**Which of the crystals of space group Fm-3m has the wanted transverse speed of sound**

Which of 12 crystals of space group Fm-3m has a transverse speed of sound of 1.279 km/s, within 0.050 km/s? We calculated the transverse speed of sound one candidate at a time with PET-OMAD-S in UPET.

Below, each candidate is shown with its known mean atomic mass.

```
candidate   mean atomic mass (u)
Cu6AuPt                       97
Rb2NaInF6                     42
Cs2AgBiBr6                   106
Cs2NaInF6                     52
SrYPb6                       177
Nb3W                         116
TaNb3                        115
Na6CdI8                       84
Cr3W                          85
NaTl2RhF6                     65
K2NaInF6                      33
Sr2RuH6                       31
```

Earlier results for crystals of space group Fm-3m show that those with a higher mean atomic mass mostly have a lower transverse speed of sound, which guides the choice among these candidates. A first calculation for Cs2NaInF6 yields a transverse speed of sound of 2.031 km/s. The value is above the target, and the next candidate therefore has a higher mean atomic mass. For Cs2AgBiBr6, with 106 u, the result is 1.357 km/s. The last two results, taken on a straight line, call for a mean atomic mass near 112 u, and the best match remaining, TaNb3 with 115 u, gives 1.386 km/s. The outcome for TaNb3 runs against the rule of thumb, showing that the mean atomic mass does not account for everything. The search continued. Since the result is too high, we chose Nb3W, whose mean atomic mass is higher at 116 u, and obtained 1.747 km/s. The result for Nb3W moved away from the target, against the rule of thumb, so the mean atomic mass is clearly not all that counts. We continued the search nonetheless. Since the result is too high, we chose SrYPb6, whose mean atomic mass is higher at 177 u, and obtained 1.295 km/s. With this the target of 1.279 km/s is met within the tolerance, and this crystal is the answer.